The question here is at which strain along [001] under uniaxial stress the maximum zone-centre phonon frequency without LO shift of MoSi2 (I4/mmm) reaches 402.45 cm⁻¹, within 4.00 cm⁻¹. I answer it with calculations using PET-MAD-S 1.6 in UPET 0.3.1. The calculations can be set up at -2.4, -1.2, 0, +1.2 and +2.4 %, and at no other settings.

The first run, at 0 %, gives 421.99 cm⁻¹. Too high so far. Since a single run gives no direction, a second one follows at -2.4 %, with 462.04 cm⁻¹. A linear estimate from the last two points puts the target near +1.2 %. I run at +1.2 %, the closest setting, and get 403.76 cm⁻¹. This lies within the tolerance of the target, so the search ends here.

The runs described so far are listed below in the order in which they were done.

\begin{tabular}{lr}
\hline
strain (\%) & max. phonon at Γ, no LO shift (cm⁻¹) \\
\hline
0 & 421.99 \\
-2.4 & 462.04 \\
1.2 & 403.76 \\
\hline
\end{tabular}